# Adjusting the maximum zone-centre phonon frequency without LO shift of TaAs (I4_1md) by pressure

We want to find the pressure at which the maximum zone-centre phonon frequency without LO shift of TaAs (I4_1md) comes to 272 cm⁻¹, to within 2 cm⁻¹, and use PBEsol calculations in VASP 6.6.1 for this purpose. The calculations can only be run at the following settings: 0, 4, 8 and 12 GPa.

Our first run is at 8 GPa. It gives 278 cm⁻¹. The result is too high, but from one point we cannot yet see the direction. A second run at 4 GPa gives 268 cm⁻¹. At this point the target of 272 cm⁻¹ is bracketed by the neighbouring settings 4 GPa and 8 GPa, yet both results still miss the tolerance. The closest result belongs to 4 GPa, namely 268 cm⁻¹. If we join the two results by a straight line, it crosses the target at about 5.6 GPa.